# Search for a given formation energy among crystals that contain aluminium

This entry seeks, among 10 crystals that contain aluminium, one with a formation energy of −1.12 eV/atom, within 0.04 eV/atom. The formation energy is calculated for one candidate at a time with PBE in SIESTA.

Below, the volume per atom of each candidate is given as found in earlier calculations.

| candidate | volume per atom (Å³) |
|---|---|
| AlNi (Amm2) | 12.447 |
| HfAl3 (I4/mmm) | 17.186 |
| HfAlC2 (P-6m2) | 13.572 |
| AlBN2 (P3m1) | 8.412 |
| Al3Co3CuPt (P4mm) | 12.235 |
| AlGeAsSe (P4/mmm) | 20.806 |
| TaAlO4 (I4_1md) | 10.598 |
| AlCu2Pt (R-3m) | 13.356 |
| Zn6AlSb (R-3m) | 17.201 |
| Al5Sb4P (R3m) | 28.573 |

In earlier results for crystals that contain aluminium, crystals whose volume per atom is larger mostly had a higher formation energy. The search follows this rule within the family.

Starting with HfAlC2 gives −0.04 eV/atom.

Since the result exceeds the target, AlBN2 follows, its volume per atom being smaller at 8.412 Å³. The result is −1.13 eV/atom.

With this result, the crystal sought has been found, and the search stops after two runs.